### Selection of a crystal with a target formation energy from crystals that contain cobalt

A formation energy of −0.345 eV/atom, within 0.020 eV/atom, was sought among 11 crystals that contain cobalt by calculating one candidate at a time with PW91 in GPAW. For each candidate, the mean nearest-neighbour distance is known from previous calculations and is shown in the table below.

```
candidate	structure	mean nearest-neighbour distance (Å)
TaNbCo6	P-6m2	2.4883
FeCo	CsCl type	2.4668
CoPtO2	R-3m	1.9396
Lu2Ga8Co	P4/mmm	2.7358
CoNiRuSi6	P3m1	2.3432
FeCo3	Cu3Au type	2.5107
CoCu	WC type	2.5015
TiTaCo6	P-6m2	2.4805
CoSi	CsCl type	2.4209
Co3IrSi3Ge	R3	2.3616
CoPt	CsCl type	2.6140
```

The selection was guided by earlier results for crystals that contain cobalt, in which a larger mean nearest-neighbour distance is mostly accompanied by a higher formation energy.

The search was begun with CoCu, for which 0.149 eV/atom was obtained. The target having been exceeded, CoNiRuSi6 was chosen for its smaller mean nearest-neighbour distance of 2.3432 Å. Its calculation gave −0.345 eV/atom. With this, the sought crystal was found after two runs in total.